Which of 10 crystals of space group P3m1 has a minimum direct gap of 0.890 eV, within 0.070 eV? We calculate the minimum direct gap for one candidate at a time with PBE in GPAW. All crystal structures had been relaxed with rev-vdW-DF2 before these calculations. The table gives the known mean atomic mass of each candidate.

| candidate | mean atomic mass (u) |
|---|---|
| WMoTe3S | 115.8 |
| YGe2SbTe5 | 110.4 |
| PbSnS2 | 97.5 |
| ScGeSb3Te7 | 114.7 |
| Sn2SeS3 | 68.8 |
| MgPbS2 | 73.9 |
| ZnPbS2 | 84.2 |
| ScGe2SbS5 | 52.5 |
| B2SeC | 28.2 |
| B2CO | 12.4 |

A guide for crystals of space group P3m1: when the mean atomic mass is higher, the minimum direct gap is mostly smaller. Earlier results show this.

The first candidate is Sn2SeS3. Its minimum direct gap comes out as 1.141 eV. The value is too high. Next comes MgPbS2, whose mean atomic mass is higher, at 73.9 u. It gives 1.639 eV. The result for MgPbS2 went the wrong way. The mean atomic mass does not fully control the result. The search continues. We need to come down, so we choose YGe2SbTe5, whose mean atomic mass is higher, at 110.4 u. This gives 0.553 eV. With a straight line through the last two results, we expect the target near a mean atomic mass of 99.1 u. We take PbSnS2 (97.5 u) and get 0.854 eV. This is the crystal we looked for.